At what biaxial strain in the (0001) plane does the minimum optical phonon frequency of AlBN2 (P3m1) come to 158.38 cm⁻¹, within 1.00 cm⁻¹? The runs below, done with PBE in VASP, answer this. I should say that runs are possible at -4.5, -3, -1.5 and 0 % and at nothing in between.

The first run, at 0 %, gave 161.87 cm⁻¹.

The first run was at one end of the available settings, and its result came out too high. That leaves only the settings on one side, so the next run used −3 %, which gives 148.34 cm⁻¹.

Since the target falls between the results at −3 % and 0 %, I tried −1.5 %, which lies between them. The result was 155.86 cm⁻¹.

So no available setting works here. The results for the neighbouring settings −1.5 % and 0 % bracket 158.38 cm⁻¹, but both miss the tolerance. −1.5 % is the closer one, giving 155.86 cm⁻¹. If we join the two results with a straight line, it reaches 158.38 cm⁻¹ at about −0.9 %.